Question: at which number of layers does the minimum direct gap of PbI2 (P6_3mc) reach 2.91 eV, within 0.03 eV? Calculations with PBE+D3(BJ) in GPAW 26.7.0 answer it. Only the following settings are available: 1, 2, 3 and 4 layers.

Start at 3 layers. Result: 2.32 eV. The result is below the target. To find the direction, a second run is made at 4 layers. Result: 2.26 eV.

The last change made things worse. Going the other way, the run at 2 layers gives 2.46 eV. The value moved toward the target but did not reach it. A run further on, at 1 layer, gives 2.91 eV. This lies within the tolerance. The search ends.

All runs are collected below. They appear in the order in which they were made.

```
layers  minimum direct gap (eV)
3                          2.32
4                          2.26
2                          2.46
1                          2.91
```